**Search for a chosen Drude plasma energy among crystals of space group P4/nmm**

The search looks among 8 crystals of space group P4/nmm for one with a Drude plasma energy of 5.2 eV, within 0.1 eV. Each candidate is calculated in turn with r2SCAN in the unnamed plane-wave code.

For each candidate, the volume per atom was calculated earlier. These values appear below.

| candidate | volume per atom (Å³) |
|---|---|
| TaRh | 16.03 |
| AuRh | 15.67 |
| TiVAs | 15.96 |
| TaPd | 16.39 |
| TiVC | 11.62 |
| TiVN | 10.98 |
| TaNi | 14.25 |
| TaPt | 16.70 |

For crystals of space group P4/nmm, earlier results link a larger volume per atom with a higher Drude plasma energy in most cases. The choice of the next candidate followed this rule.

The first candidate is TaNi. Its Drude plasma energy is 4.8 eV. The value is too low. The search moves to a larger volume per atom. AuRh, with 15.67 Å³, gives 5.0 eV. This falls short of the target. TaPd is chosen next, since its volume per atom of 16.39 Å³ is larger. The result is 4.9 eV. For TaPd, the value went the wrong way. So the volume per atom alone does not decide the result. The search goes on. Since the value is too low, TaPt is tried next, having a larger volume per atom of 16.70 Å³. It yields 5.2 eV. The crystal meets the condition. The search took four runs.